## Screening of crystals of space group Pm that contain silicon for a prescribed volume per atom

The volume per atom is calculated with SevenNet-l3i5 in SevenNet 0.13.0 for one candidate at a time, until one of 15 crystals of space group Pm that contain silicon gives 14.9 Å³ within 0.3 Å³. The candidates are listed with their known mean atomic mass.

```
candidate	mean atomic mass (u)
Co2Ni2SiGe3	60
La2MnCoSiGe	82
Si3GeSn2N8	36
Ti4Ni4Si3Ge	49
Co3Ni5Si8	43
Zn3Al2Si3N8	28
Hf2NiPtSi4	90
NiPt4W2Si5	112
Co3PdSi3Ge	55
Zr2TiWSi4	66
Hf2Si3PbN8	54
Si5GeSn2	56
TiPd2IrSi4	71
ScZrHf2Si2Ge2	87
Pt8Si5Ge3	120
```

Among crystals of space group Pm that contain silicon, a higher mean atomic mass has mostly been found together with a larger volume per atom in earlier calculations, and the search is guided accordingly.

A volume per atom of 12.9 Å³ is obtained for Si3GeSn2N8, the first candidate.

The result is too low. Ti4Ni4Si3Ge, whose mean atomic mass is higher at 49 u, follows and gives 13.4 Å³.

From a straight line through the two latest results, a mean atomic mass of about 88 u is expected. Of the remaining crystals, ScZrHf2Si2Ge2 (87 u) is nearest, giving 18.2 Å³.

A straight line through the last two points meets the target at a mean atomic mass of about 61 u. The nearest remaining crystal is Co2Ni2SiGe3 (60 u), which gives 13.0 Å³.

A straight line through the last two results puts the target at a mean atomic mass of about 70 u. TiPd2IrSi4 comes nearest among those left (71 u) and gives 14.8 Å³.

This matches 14.9 Å³ within the tolerance, so the search is concluded with this crystal.